## Which of the crystals of space group Pm that contain sulfur has the wanted transverse speed of sound

This entry searches 15 crystals of space group Pm that contain sulfur for one with a transverse speed of sound of 1.46 km/s, allowing 0.04 km/s. I calculate candidates in turn with Stillinger-Weber, using LAMMPS.

For each candidate, the table below lists the volume per atom from earlier calculations.

```
candidate,volume per atom (Å³)
Zn6Te3Se2S,25.11
Cd3Hg3Te4S2,30.62
ZnHg3Se2S2,25.22
Zn5HgS6,20.69
Zn6Cd2TeSeS6,22.53
Cd2Hg6Te6SeS,31.76
Zn2Cd2Se3S,24.43
Zn8Te5Se2S,25.86
Hg4TeSe2S,28.59
Cd6Te3Se2S,30.16
Cd4Hg4SeS7,25.34
Cd4TeSe2S,28.39
ZnCd2HgSe2S2,24.95
Cd10Te3Se5S2,28.86
ZnHg3SeS3,24.54
```

For crystals of space group Pm that contain sulfur, those whose volume per atom is larger have mostly had a transverse speed of sound that is lower, according to earlier results. That guides which candidate comes next.

Starting with Zn2Cd2Se3S, the transverse speed of sound is 2.54 km/s. The result is above the target. I turn to a crystal with a larger volume per atom, Cd3Hg3Te4S2 (30.62 Å³), which gives 1.71 km/s. Since the value is too high, a larger volume per atom is needed. Cd2Hg6Te6SeS has 31.76 Å³ and gives 1.48 km/s. This is the crystal that was looked for, so the search ends here.